We search 11 crystals with the rutile structure for one with a band gap of 3.2 eV, within 0.2 eV, and calculate the band gap with HSE06@PBE in GPAW 26.7.0 for one candidate at a time. The crystal structures come from an earlier relaxation with PBEsol. Below, we list the mean atomic mass of each candidate, available before the search.

| candidate | mean atomic mass (u) |
|---|---|
| ZrO2 | 41.07 |
| MgF2 | 20.77 |
| HgF2 | 79.53 |
| PbF2 | 81.73 |
| PbBr2 | 122.34 |
| SnF2 | 52.24 |
| MgBr2 | 61.37 |
| CaBr2 | 66.63 |
| HfO2 | 70.16 |
| BeF2 | 15.67 |
| MgH2 | 8.77 |

Earlier results for crystals with the rutile structure show that those with a higher mean atomic mass mostly have a smaller band gap, and this guides the choice.

1. The search begins with ZrO2. Its band gap is 5.6 eV.
2. The last value lies above the target, so the next candidate needs a higher mean atomic mass. We choose HfO2 (70.16 u), which gives 5.8 eV.
3. The result for HfO2 moves away from the target, against the rule of thumb, so mean atomic mass does not decide everything. We continue the search. To bring the value down, we take PbF2, a crystal with a higher mean atomic mass of 81.73 u. The result is 4.8 eV.
4. The result is too high, so we move to a crystal with a higher mean atomic mass: PbBr2, with 122.34 u. It gives 3.2 eV.

This crystal is the one the search looks for, so it ends here.